Search for a specified ionisation energy among films with (11-20) faces

Calculations with PBE0@PBE in GPAW are used to search 11 films with (11-20) faces for an ionisation energy of 7.069 eV, within 0.070 eV. One candidate is calculated at a time. The geometries were taken from an earlier relaxation with PBEsol. For each candidate, the band gap is already known from previous calculations and is listed below.

```
candidate          crystal structure                    film  band gap (eV)
Cd2TeSe(11-20)                  P3m1                   4.4 Å          3.655
Ga2AsP(11-20)                    R3m                   5.9 Å          1.503
BeO(11-20)                  wurtzite                   5.4 Å          8.233
Mg2Zn2SeS3(11-20)               P3m1                   7.9 Å          4.462
GaIn2P3(11-20)                  P3m1                   4.1 Å          3.186
Ba2HF3(11-20)                    R3m                   4.4 Å          5.029
AlTlAsP(11-20)                  P3m1                   6.2 Å          2.016
Zn3Hg2TeS4(11-20)                  –  8 Å, Te at the surface          3.076
RbBa2PCl2(11-20)               P-6m2                   8.9 Å          2.201
MgCdTe2(11-20)                  P3m1                   6.9 Å          3.641
MgZnSe2(11-20)                  P3m1                   8.2 Å          4.112
```

Earlier results for films with (11-20) faces show that those with a larger band gap mostly have a higher ionisation energy. This guides the choice of the next candidate.

The initial candidate is Cd2TeSe(11-20), which gives 6.588 eV.

Since the result falls short of the target, the next candidate should have a larger band gap. This is Mg2Zn2SeS3(11-20) (4.462 eV), which gives 7.211 eV.

Drawing a straight line through the two most recent results gives a band gap of roughly 4.278 eV. Among those left, MgZnSe2(11-20) (4.112 eV) is nearest and yields 7.107 eV.

The crystal sought has thus been found after three runs.